The question is which biaxial strain in the (0001) plane gives Mn6Fe3Si2Ge (P-3m1) a maximum atomic spin moment of 2.001 μB, with a tolerance of 0.004 μB. Runs with PBEsol in VASP 6.6.1 settle it. The calculations cover only the settings -2.25, -1.5, -0.75 and 0 %.

A first calculation at 0 % returns 2.056 μB. With the first run at the outermost setting and its value too high, all remaining settings lie on a single side. The calculation therefore continues with -1.5 %, which yields 2.001 μB. This meets the target 2.001 μB within the tolerance and ends the search after two runs.